The task is to find the biaxial strain in the (0001) plane at which Zn2SeS (P3m1) has a mean nearest-neighbour distance of 2.398 Å, within 0.001 Å. The calculations are carried out with MACE-MPA-0 in MACE. Calculations can only be run at the following settings: -1, 0, +1 and +2 %.

Starting at +1 %, we obtain 2.406 Å. The value so far is too high. Since stretching a crystal usually moves its atoms apart, the next setting should be -1 %, which gives 2.389 Å. A linear estimate from the last two runs puts the target at about +0.1 %. The nearest setting we can use is 0 %, giving 2.397 Å. This result is close enough to the target, so no further runs are needed.